Using VASP with r2SCAN, we search for the biaxial strain in the (010) plane at which the volume per atom of Zr2Hf2TiN5 (Immm) comes to 11.061 Å³ within 0.030 Å³. The calculations are limited to a fixed set of settings, namely -3, -2, -1 and 0 %.

Our first run is at 0 % and gives 11.404 Å³. So far the value is too high. Since stretching a crystal usually gives it more volume, the next run moves to the side that this points to, with −2 %, and gives 11.054 Å³. With the result inside the tolerance around the target of 11.061 Å³, the search is complete.